### Biaxial strain in the (001) plane as a control parameter for the density of In2CdSe4 (I-42m)

At which biaxial strain in the (001) plane does the density of In2CdSe4 (I-42m) reach 5.735 g/cm³, within 0.010 g/cm³? This section answers the question with PBEsol calculations in GPAW. Calculations are available only at -2.4, -1.2, 0, +1.2 and +2.4 %.

A first calculation at 0 % yields 5.614 g/cm³.

So far the value is too low. It is known that stretching a crystal usually lowers its density. The next run accordingly used -1.2 % and obtained 5.674 g/cm³.

A straight line through the previous two results crosses the target at about -2.4 %. Taking the nearest available setting, -2.4 %, yields 5.738 g/cm³.

This result, 5.738 g/cm³ at -2.4 %, meets the target of 5.735 g/cm³, so the search ends after three runs.